Which of 10 films that contain thorium has a density of states near the Fermi level of 1.049 states/eV per atom, within 0.050 states/eV per atom? We calculated the density of states near the Fermi level one candidate at a time with PBEsol in the unnamed code.

The table below lists the mean nearest-neighbour distance of each candidate, as known from earlier calculations.

```
candidate,crystal structure,film,mean nearest-neighbour distance (Å)
Th8La2Al5(101),–,"11 Å, La at the surface",3.03
ThGaSi(100),I-4m2,8.3 Å,2.64
ThMn2Ge2(100),I4/mmm,4.0 Å,2.50
Th3Na(111),Cu3Au type,5.7 Å,3.32
ThCu2Si2(100),I4/mmm,8.2 Å,2.48
ThLuAl6(11-20),P-6m2,12.6 Å,2.80
Th3Y(111),Cu3Au type,8.6 Å,3.43
ThCu2Ge2(100),I4/mmm,8.3 Å,2.53
ThPd(001),Pnma,11.6 Å,2.87
ThBiSe(100),P4/nmm,10.8 Å,3.00
```

Earlier results for films that contain thorium show that those with a larger mean nearest-neighbour distance mostly have a higher density of states near the Fermi level, which guides the choice among these candidates. We started with Th3Na(111), which gives 1.788 states/eV per atom. This is too high, so we turned to a crystal with a smaller mean nearest-neighbour distance: ThPd(001), whose mean nearest-neighbour distance is 2.87 Å, gives 1.080 states/eV per atom. The result falls within the tolerance, so this is the crystal the search was looking for.